### Selecting from crystals of space group P4mm that contain germanium by shear modulus

Among 12 crystals of space group P4mm that contain germanium, we look for one with a shear modulus of 70.68 GPa, within 4.00 GPa. The shear modulus is calculated with PBEsol using the unnamed code, for one candidate after another.

Earlier calculations already give the formation energy of each candidate, as listed in the table below.

```
candidate   formation energy (eV/atom)
Ni2Ir2SiGe                       -0.35
ZrTaV2Ge2                        -0.58
TiTaV2Ge2                        -0.54
NbWSi3Ge                         -0.44
Ni2Pt2SiGe                       -0.56
Pt2SiGe                          -0.53
HfTaV2Ge2                        -0.56
TiWSi2Ge2                        -0.33
TaWSi2Ge2                        -0.30
W2Si3Ge                          -0.33
TiWGe2                           -0.24
VWSi3Ge                          -0.40
```

Among crystals of space group P4mm that contain germanium, earlier results show a general pattern: where the formation energy is higher, the shear modulus is mostly higher as well. This helps guide the search. Our first choice is Ni2Pt2SiGe, and its shear modulus turns out to be 60.94 GPa. As the value falls short of the target, a crystal with a higher formation energy is chosen next. This is TiTaV2Ge2, at -0.54 eV/atom, and the result is 47.76 GPa. Here the result for TiTaV2Ge2 went the wrong way, against what the rule of thumb suggests. The formation energy is therefore not all that counts. We continue with the search. As the value falls short of the target, a crystal with a higher formation energy is chosen next. This is Pt2SiGe, at -0.53 eV/atom, and the result is 69.40 GPa. With this result the search ends: this crystal is the one that was looked for.